Here is the search for a Debye temperature of 734.4 K, within 10.0 K, among 10 crystals of space group C2/m. The Debye temperature was calculated for one candidate at a time, with PET-OMat-S in UPET.

For each candidate, the mean nearest-neighbour distance is known from earlier work, and I've listed it below.

| candidate | mean nearest-neighbour distance (Å) |
|---|---|
| ZrHf2MoC4 | 2.264 |
| TaNbAl6 | 2.728 |
| V3CrO8 | 1.925 |
| TaNbV2C4 | 2.147 |
| Ti5MoN6 | 2.101 |
| Al2NiS4 | 2.381 |
| Cu3Ir | 2.590 |
| ZrHf2CrC4 | 2.232 |
| ZrHf2WC4 | 2.256 |
| Sr4MnPdO6 | 2.200 |

Within crystals of space group C2/m, earlier results point to a lower Debye temperature for those with a larger mean nearest-neighbour distance in most cases, so I used that as a guide.

I started with TaNbAl6, which came out at 526.2 K. Too low, so I moved to a crystal with a smaller mean nearest-neighbour distance, namely Al2NiS4 (2.381 Å), which gave 414.4 K. The result for Al2NiS4 moved away from the target, against the rule of thumb, so the mean nearest-neighbour distance is clearly not all that counts. Since the result is below the target, I picked V3CrO8, whose mean nearest-neighbour distance is smaller, at 1.925 Å. It came out at 733.9 K. This crystal fits the target, so no further candidates needed checking.